Search among crystals that contain palladium for a target minimum optical phonon frequency

To find which of 9 crystals that contain palladium reaches a minimum optical phonon frequency of 33.6 cm⁻¹ within 7.0 cm⁻¹, we ran PET-MAD-S 1.6+D3(BJ) calculations in UPET, one candidate at a time. From earlier calculations we had the following values of mean nearest-neighbour distance for the candidates.

| candidate | mean nearest-neighbour distance (Å) |
|---|---|
| LiTiAlPd (F-43m) | 2.638 |
| Cs2PdBr6 (Fm-3m) | 2.772 |
| PdPtTe4 (P2_1/c) | 2.743 |
| LiHfAlPd (F-43m) | 2.713 |
| LiZrAlPd (F-43m) | 2.728 |
| PdO2 (CdI2 type) | 2.012 |
| Cs2PdF6 (Fm-3m) | 2.199 |
| Cs2PdI6 (Fm-3m) | 2.987 |
| Cs2PdCl6 (Fm-3m) | 2.616 |

Earlier results for crystals that contain palladium showed that those with a larger mean nearest-neighbour distance mostly have a lower minimum optical phonon frequency. This guided the choice of candidates.

The first candidate was PdO2, and its minimum optical phonon frequency came out as 502.4 cm⁻¹. This was too high, so a crystal with a larger mean nearest-neighbour distance came next: Cs2PdI6, whose mean nearest-neighbour distance is 2.987 Å. It gave 35.8 cm⁻¹. Cs2PdI6 gave 35.8 cm⁻¹, which met the target. That was two runs in total.